The task is to find the pressure that gives ScSn2BiO6 (Imm2) a minimum direct gap of 1.005 eV. The result may differ from the target by 0.010 eV. Each run uses PBE in Quantum ESPRESSO 7.5. Runs can be carried out at 0, 2, 4 and 6 GPa and at no other settings.

At 4 GPa, the first run gives 0.942 eV. The value so far is too low. The direction of change is not yet known. A run at 0 GPa is made to find it. It gives 0.813 eV. By a linear estimate, the target lies at about 6.0 GPa. We take the nearest available setting, 6 GPa. The result is 1.009 eV. This is within the tolerance of the target. The search stops here.

All runs from this section appear in the table below. They are given in the order in which they were made.

```
pressure (GPa)  minimum direct gap (eV)
4                                 0.942
0                                 0.813
6                                 1.009
```